The question is which share of P replaced by As gives Y3ZnTlP4 (P-43m) a volume per atom of 32.13 Å³, with a tolerance of 0.10 Å³. PBE calculations in VASP 6.6.1 settle it. The choice is limited to 0, 25, 50, 75 and 100 %, since calculations are possible at these settings and at no others.

Starting at 100 %, the result is 32.78 Å³. The opening run, at the extreme setting, gave a value above the target. That leaves settings on a single side, and 50 % came next, with a result of 31.48 Å³. Drawing a straight line through the last two results puts the target near 75 %. The run at 75 %, the nearest setting, gives 32.11 Å³. This is within the tolerance. The search is complete after three runs.